# Finding the pressure that gives AgBr (rock salt) a prescribed density

Calculations with PBEsol in SIESTA are used to determine the pressure at which the density of AgBr (rock salt) equals 7.14 g/cm³, within 0.03 g/cm³. Calculations can be carried out at the following settings only: 0, 1.5, 3 and 6 GPa.

A starting value of 6.77 g/cm³ is obtained at 0 GPa. It is known that pressure raises the density. With the current value too low, the setting is therefore moved to 3 GPa, and 7.13 g/cm³ is obtained. The target of 7.14 g/cm³ is thus met within the tolerance, and the search is complete after two runs.